This section follows a search for the thickness of a film with (010) faces at which the density of states near the Fermi level of FeNiB2 (Amm2) equals 0.485 states/eV per atom within 0.010 states/eV per atom, using RPBE in SIESTA 5.4.2. The crystal structures used here had been relaxed beforehand with PBEsol. It is worth keeping in mind that the runs are limited to a fixed set of settings, namely 4.3, 5.7, 7.1 and 8.6 Å.

Our first run is at 4.3 Å. It gives 0.719 states/eV per atom.

Since the first run, made at the end of the range, gave a value that was too high, every setting that could lower it lies on the same side. We take 5.7 Å next and find 0.611 states/eV per atom.

The last step went the right way but not far enough, so the next run is at 7.1 Å, further on. It gives 0.520 states/eV per atom.

That step was not large enough, although the direction was correct. At 8.6 Å, further along, the result is 0.492 states/eV per atom.

This agrees with the target within the tolerance, which concludes the search.